### Finding the strain along [111] under uniaxial stress that gives CsPbF3 (cubic perovskite) a chosen uniaxial stress

This search concerns CsPbF3 (cubic perovskite). We want its uniaxial stress to come to -0.29 GPa, within 0.03 GPa, by choosing the strain along [111] under uniaxial stress. Each setting is calculated with LDA in GPAW. Only a fixed set of settings is available. These are -1, -0.5, +0.5 and +1 %.

At +1 %, the first run gives 0.27 GPa.

The last result was too high. The next step follows from the fact that more stretching needs more tensile stress. We therefore try +0.5 %. The run gives 0.14 GPa.

A linear estimate from the last two runs points to about -1.15 %. We take the nearest setting, -1 %. The result is -0.28 GPa.

The value lies within the tolerance. We stop after three runs.